Our candidates are 9 crystals of space group P4mm. The goal is a Fermi velocity of 4.9 ×10⁵ m/s, within 0.1 ×10⁵ m/s. Each calculation uses PBEsol in SIESTA 5.4.2 and covers one crystal. The crystal structures were relaxed beforehand with a different method, r2SCAN.

The table below gives the known mean atomic mass of each candidate.

```
candidate	mean atomic mass (u)
NbAlRhRu	81
TiTaCuRu	98
NbAlRhMo	80
NiCu2Ag	73
AlCoCuW	83
TiTaCoRu	97
TiTaAlRu	89
NbAlCuRh	72
NbAlRhW	102
```

Earlier results for crystals of space group P4mm show that those with a higher mean atomic mass mostly have a lower Fermi velocity. We use this to guide the choice.

1. Our first calculation is for TiTaAlRu. It gives 2.5 ×10⁵ m/s.
2. This is too low, so we go to a crystal with a lower mean atomic mass. That is NiCu2Ag, with 73 u. Its result is 4.9 ×10⁵ m/s.

So the search ends here, after two runs. This is the crystal we wanted.